Question: which of these 8 films that contain tin reaches a band gap of 1.03 eV, within 0.07 eV? I answer it by calculating candidates one by one with PBEsol in Quantum ESPRESSO 7.5. From earlier calculations, the candidates have the following mean nearest-neighbour distances.

```
candidate,crystal structure,film,mean nearest-neighbour distance (Å)
AuSn4(001),Ccce,13.0 Å,2.7766
SnPb(0001),–,"12 Å, Sn at the surface",3.3224
Ni3Sn4(110),C2/m,7.6 Å,2.5192
SnO2(0001),P3_121,10.4 Å,1.9445
CuAgSn(001),–,"13 Å, Sn at the surface",2.6919
TiSnO4(100),Pmn2_1,7.7 Å,1.9114
MgSnO3(0001),R-3,9.4 Å,1.9941
SnS2(001),Fd-3m,7.8 Å,2.5158
```

Earlier results for films that contain tin show that those with a larger mean nearest-neighbour distance mostly have a smaller band gap. I use this to choose the next candidate.

My first choice is MgSnO3(0001), which gives 3.02 eV. To bring the value down I need a larger mean nearest-neighbour distance, so I calculate AuSn4(001) (2.7766 Å) and find 0.00 eV. Linear estimate: a mean nearest-neighbour distance of about 2.5097 Å. Among the remaining crystals SnS2(001) is closest, with 2.5158 Å, and I find 1.01 eV. This is the crystal I was looking for, found after three runs.